Out of 9 sheets that contain bromine, I wanted one whose electron affinity came to 4.934 eV within 0.050 eV. I ran PBE+D3(BJ) calculations in VASP, one candidate after another. Values of band gap for all candidates were available from earlier calculations, as follows:

```
candidate            form  band gap (eV)
LiBiBr4          2 layers          2.493
NaLiNb2Br12  single layer          1.484
GaAgBr4      single layer          1.433
Cd3HgBr3Cl5  single layer          2.698
Bi4BrCl3O4   single layer          2.677
SrPbI2Br2        2 layers          2.830
LiInI2Br2    single layer          1.717
MgBr2            2 layers          4.689
GaSBr        single layer          1.447
```

Among sheets that contain bromine, earlier results showed band gap and electron affinity mostly moving in opposite directions: a larger band gap usually meant a smaller electron affinity. This guided the choice. First I calculated LiBiBr4. Its electron affinity was 4.453 eV. Too low, so I moved to a smaller band gap and tried LiInI2Br2, whose band gap is 1.717 eV. The result was 4.956 eV. That matched the target of 4.934 eV within the tolerance, which made this crystal the answer.